Search over strain along [11-20] under uniaxial stress for a chosen Fermi velocity of SiGeSn2 (R3m)

The question for this entry: at which strain along [11-20] under uniaxial stress does the Fermi velocity of SiGeSn2 (R3m) reach 4.876 ×10⁵ m/s, within 0.009 ×10⁵ m/s? We answer it with PBE calculations in GPAW. Calculations can be done at -1.2, 0, +1.2 and +2.4 %, and at no other setting.

The first run, at -1.2 %, gives 5.065 ×10⁵ m/s. Because the first run already used an extreme setting and its value was too high, the search can only move in one direction. We tried +1.2 % next, which gives 4.920 ×10⁵ m/s. From the last two runs, a straight line predicts the target at roughly +1.9 %. The nearest setting on offer is +2.4 %. It yields 4.882 ×10⁵ m/s. That is close enough to 4.876 ×10⁵ m/s to count, so the search ends after three runs.